Matching a target effective hole mass within a set of crystals that contain tellurium

Using revPBE+D3 in SIESTA, we look for a crystal with an effective hole mass of 0.231 mₑ, within 0.004 mₑ, among 10 crystals that contain tellurium. The candidates are calculated one by one.

We start from the band gap of each candidate, which earlier calculations provide. The values are collected below.

| candidate | structure | band gap (eV) |
|---|---|---|
| MgZn2Te2Se | P3m1 | 0.83 |
| Cd3HgTe3S | Imm2 | 0.51 |
| Cd3HgTe3S | Ima2 | 0.55 |
| Zn6Te2SeS3 | P31m | 1.05 |
| Zn2CdTe3 | C222_1 | 1.21 |
| ZnBe2CdTe4 | Cm | 2.12 |
| MgCd2Te2Se | P3m1 | 0.73 |
| ZnBe2CdTeSe3 | Cm | 2.02 |
| BiSbTe2S | R3m | 0.54 |
| ZnBe2CdTe3Se | Cm | 1.93 |

We pick candidates with one trend in mind. In earlier results for crystals that contain tellurium, a larger band gap mostly came with a larger effective hole mass.

Starting with ZnBe2CdTe4, we get an effective hole mass of 0.303 mₑ. Since we are above the target, we move to a smaller band gap and try Zn6Te2SeS3, with a band gap of 1.05 eV. This gives 0.328 mₑ. The result for Zn6Te2SeS3 is further off, although the rule of thumb said otherwise. This shows that the band gap does not tell the whole story. We go on. Since we are above the target, we move to a smaller band gap and try Cd3HgTe3S (Imm2), with a band gap of 0.51 eV. This gives 0.220 mₑ. From a linear estimate based on the last two runs, the target should lie at a band gap near 0.57 eV. The closest candidate left is Cd3HgTe3S (Ima2), with 0.55 eV. Its result is 0.233 mₑ. That is close enough to the target of 0.231 mₑ, so the search ends with this crystal after four runs.